## AlGa2In2As5 (R3m): strain along [1-100] under uniaxial stress required for a target uniaxial stress

The question is at which strain along [1-100] under uniaxial stress the uniaxial stress of AlGa2In2As5 (R3m) reaches −0.70 GPa, within 0.20 GPa. Calculations with PBE in VASP answer it. Calculations are available only at -2, -1, +1 and +2 %.

A first calculation at −2 % gives −1.66 GPa. It is known that more stretching needs more tensile stress. As the current value is too low, the next run uses +1 % and gives 0.82 GPa. A linear estimate from the last two runs puts the target near −0.8 %. The closest setting available is −1 %, which gives −0.83 GPa. This lies within the tolerance, and the search ends after three runs.